Among 12 crystals that contain nitrogen, we look for one that reaches a minimum direct gap of 2.95 eV, within 0.10 eV, calculating each candidate with LDA in CP2K. The crystal structures come from an earlier relaxation with r2SCAN. The table below lists the mean atomic mass of each candidate, which is already known:

```
candidate     structure  mean atomic mass (u)
Al5GaN6            P31m                    24
Y2Sc2Ga2InN7       Imm2                    44
ScIn2BN4           C2/m                    43
Y3Sc2InN6          P2/m                    46
InAlN2             P3m1                    42
ScAlGa4N6            Cm                    36
ScGaIn2N4          C2/m                    50
YScInN3            C2/m                    48
MgCd2C3N6          C2/m                    31
GaAl3N4              Cc                    26
YSc2AlN4             Cm                    33
Y3Sc2GaN6          P2/m                    43
```

Earlier results for crystals that contain nitrogen show that those with a higher mean atomic mass mostly have a smaller minimum direct gap, and this guides the choice of the next candidate.

1. We begin with InAlN2 and obtain 0.66 eV.
2. A lower mean atomic mass should raise the value, so we try GaAl3N4 (26 u) and find 3.24 eV.
3. Joining the last two results by a straight line, we expect the target at a mean atomic mass of about 28 u. MgCd2C3N6, at 31 u, lies nearest and gives 2.41 eV.

The search ends here without a match. The results so far, together with the rule that guides the search, place the wanted crystal at a mean atomic mass between 26 u and 31 u, but none of the untried candidates falls in that range. The closest result is that of GaAl3N4, at 3.24 eV.